Which biaxial strain in the (0001) plane brings CrMo3N4 (P-6m2) to the desired strain normal to the plane

At which biaxial strain in the (0001) plane does the strain normal to the plane of CrMo3N4 (P-6m2) reach 0.4 %, within 0.1 %? To answer this I ran calculations with r2SCAN+SOC in the unnamed plane-wave code. The calculations can only be carried out at -1.6, -0.8, +0.8 and +1.6 %, so the answer is limited to these settings.

The first run, at −1.6 %, gave 0.9 %. It is known that a crystal that is stretched in a plane usually gets thinner across it. As the value was too high, the next run used −0.8 %, and the result was 0.4 %. As this is within the tolerance, no further runs were needed. The search took two runs in total.